The aim here is to find the pressure at which Y2GaInO6 (P-6m2) attains a volume per atom of 13.389 Å³, to within 0.020 Å³. The answer comes from calculations with PBE, run in ABINIT. Calculations are available only at the following settings: 0, 1.5, 3 and 6 GPa.

Starting at 6 GPa gives a value of 13.156 Å³. It is well established that pressure lowers the volume per atom. As the current result was too low, the setting 1.5 GPa was the sensible next choice, and it returned 13.519 Å³.

On a linear estimate from the last two runs, the target lies near 3.1 GPa. The nearest setting on offer is 3 GPa, with a result of 13.392 Å³. The result falls within the tolerance, which concludes the search.